**Which of the crystals that contain indium meets the effective electron mass requirement**

This memo describes a search among 12 crystals that contain indium for a crystal whose effective electron mass is 0.276 mₑ, within 0.007 mₑ. Each candidate is calculated in turn with r2SCAN+D4 in the unnamed plane-wave code. Earlier calculations give the band gap of each candidate, as listed below.

| candidate | band gap (eV) |
|---|---|
| Al2GaInO6 (R3) | 4.05 |
| In2SeS (R3m) | 1.02 |
| LiMg2InS4 (I-42m) | 3.32 |
| In2Se2S (Imm2) | 1.21 |
| In2TeSe (R3m) | 0.61 |
| In4TeSe2S (Pm) | 0.86 |
| GaInSeS (P-6m2) | 1.16 |
| Ga2In5P7 (R3m) | 1.00 |
| In4Se3S (Pm) | 0.95 |
| InCuSe2 (P6_3/mmc) | 0.64 |
| MgIn2O4 (spinel) | 2.64 |
| MgZnIn4O8 (F-43m) | 2.27 |

For crystals that contain indium, earlier results indicate that the effective electron mass is mostly larger where the band gap is larger. The choice of candidates follows this trend. First, GaInSeS is calculated, giving 0.181 mₑ. The result is below the target. We therefore move to a crystal with a larger band gap, namely MgIn2O4 (2.64 eV), which gives 0.278 mₑ. This crystal meets the requirement, and the search ends here.